I want the pressure at which WSi2 (I4/mmm) has a Young's modulus of 480.61 GPa, to within 3.00 GPa. To find it, I run PBEsol calculations in VASP. For the calculations, I am limited to 0, 2.5, 5 and 10 GPa.

At 0 GPa I obtain 465.93 GPa. Starting from the extreme setting gave a value that is too low, so I move inward to 5 GPa. The result is 495.29 GPa. I draw a straight line through the last two results. It meets the target near 2.5 GPa, so I run at 2.5 GPa, the closest setting, and get 480.79 GPa. That is close enough to the target of 480.61 GPa, and I stop.

All runs from the steps above are listed below in the order I made them.

| pressure (GPa) | Young's modulus (GPa) |
|---|---|
| 0 | 465.93 |
| 5 | 495.29 |
| 2.5 | 480.79 |